Among 10 crystals that contain tin, a crystal with a volume per atom of 10.7 Å³, to within 0.6 Å³, was sought. Candidates were calculated one after another with PBEsol, using VASP 6.6.1. For all candidates, the mean atomic mass was available beforehand. The values are listed below.

| candidate | mean atomic mass (u) |
|---|---|
| CdCu2SnO4 (C2/m) | 53 |
| Ag12SnSb3 (Fmm2) | 111 |
| Ti4GaSn (P-6m2) | 63 |
| ZrSiGeSnO8 (Pm) | 37 |
| IrSn2 (fluorite) | 143 |
| ZrHfSn2O8 (Pmm2) | 53 |
| SrFeSnBiO6 (F-43m) | 57 |
| CaMgZn2Sn2Se8 (C2) | 76 |
| CdAg2SnSe2S2 (P1) | 84 |
| SnBrCl (Cmmm) | 78 |

The choice of candidates was guided by earlier results for crystals that contain tin, in which the volume per atom was mostly larger where the mean atomic mass was higher. The first candidate was CdAg2SnSe2S2, whose volume per atom came out as 25.3 Å³. As the value exceeded the target, the next candidate was ZrSiGeSnO8, whose mean atomic mass was lower at 37 u. The result was 10.5 Å³. The value agreed with the target of 10.7 Å³, so this crystal was taken as the one sought.